## Biaxial strain in the (001) plane as a handle on the band gap of SrCaTi2O6 (I-42m)

For SrCaTi2O6 (I-42m), the task is to tune the biaxial strain in the (001) plane until the band gap is 2.26 eV to within 0.02 eV. The calculations were done with PBEsol in GPAW 26.7.0. The calculations can only be done at -4.5, -3, -1.5 and 0 %. Any answer has to come from that set.

The first setting tried is −4.5 %, which gives 2.41 eV.

Since the first run used an extreme setting and its value was too high, the search can only move one way from there. The next run, with −3 %, gave 2.37 eV.

Going by a straight line through the previous two points, the target should be near +1.1 %. At 0 %, the nearest setting on offer, the result is 2.23 eV.

The results at −3 % and 0 % bracket the target. Running at −1.5 %, between the two, gives 2.31 eV.

No setting hits the target here. −1.5 % and 0 % are neighbours, and 2.26 eV lies between their results, but neither lands within the tolerance. The closest is 0 %, with 2.23 eV. A straight line between the two results reaches 2.26 eV at about −0.6 %.